To answer at which biaxial strain in the (0001) plane the maximum zone-centre phonon frequency without LO shift of Cd2PbSe2S (P-3m1) reaches 186 cm⁻¹ within 1 cm⁻¹, runs with PBE in VASP 6.6.1 are carried out. Only the settings 0, +1.2, +2.4 and +3.6 % were available for the runs.

With 0 % as the first setting, the result is 201 cm⁻¹.

A value that is too high at an end of the range leaves just one direction to go. So the search moves to +1.2 %. This run gives 196 cm⁻¹.

Linear estimation from the last two runs gives about +3.6 %. Of the available settings, +3.6 % lies nearest, and it yields 186 cm⁻¹.

Since this result is close enough to the target of 186 cm⁻¹, the search ends.